The aim is to find, among 13 crystals of space group R3m, a crystal with an elastic constant C13 of 165.8 GPa, accepted within 6.0 GPa. Each candidate is calculated separately with PET-OMAD-S, using UPET 0.3.1.

For each candidate, the volume per atom is already known from previous calculations and is listed below.

| candidate | volume per atom (Å³) |
|---|---|
| Al4As3P | 22.25 |
| Al5As2P2N | 19.22 |
| In5Sb4P | 32.64 |
| HfVCN | 10.19 |
| Hf3Ta2Nb2N7 | 10.84 |
| Li4In2CdPd | 17.01 |
| GaCdSbSe | 28.32 |
| K2Ba3Sr2Ca | 57.16 |
| Ga5Sb4P | 26.73 |
| Al5Sb4P | 27.23 |
| In5As2P2N | 24.39 |
| Ga2In5SbAs6 | 27.54 |
| Ga2In5As7 | 26.71 |

In earlier results for crystals of space group R3m, the elastic constant C13 mostly falls as the volume per atom rises, so that a larger volume per atom goes with a lower elastic constant C13. The candidates are chosen accordingly.

The first calculation is for Al5Sb4P. Its elastic constant C13 comes out as 30.9 GPa. Since the value is too low, a candidate with a smaller volume per atom is chosen next. This is HfVCN, whose volume per atom is 10.19 Å³, and its result is 163.7 GPa. That meets the target of 165.8 GPa within the tolerance, and the search stops after two runs.